**Screening crystals of space group Pmm2 by band gap**

Which of 8 crystals of space group Pmm2 has a band gap of 3.26 eV, within 0.10 eV? Candidates are calculated one at a time, using PBE in GPAW 26.7.0. The geometries are LDA-relaxed.

Below, each candidate appears with its known mean atomic mass.

```
candidate     mean atomic mass (u)
SiGeSn2                         85
Zn2Cd2SeS3                      66
Zr2HfTaNb4W4                   137
Ga6Sb2As3P                      76
SnPbTeS                        121
KLaZr2O6                        46
KLaHf2O6                        63
In6Sb2As3P                      99
```

Among crystals of space group Pmm2, a higher mean atomic mass mostly goes with a smaller band gap. Earlier results show this. The choice of candidate follows it.

1. Candidate one is Ga6Sb2As3P. Result: 0.43 eV.
2. Too low. KLaZr2O6, with a lower mean atomic mass of 46 u, comes next. It yields 3.28 eV.

This crystal meets the target of 3.26 eV. The search stops.